The question is at which strain along [0001] under uniaxial stress the band gap of LuZnAgP2 (P3m1) reaches 0.41 eV, within 0.01 eV. This is answered by calculations with PBEsol in VASP 6.6.1. Runs can only be performed at the following settings: -1, 0, +1 and +2 %.

A first calculation was made at 0 %, giving 0.36 eV.

Too low a value is obtained. To find the direction, a further run was made at -1 %, with a result of 0.32 eV.

From a straight line through the two most recent results, the target should be met near +1.3 %. The run was made at +1 %, the nearest possible setting, giving 0.41 eV.

This falls within the tolerance, so the search is complete after three runs.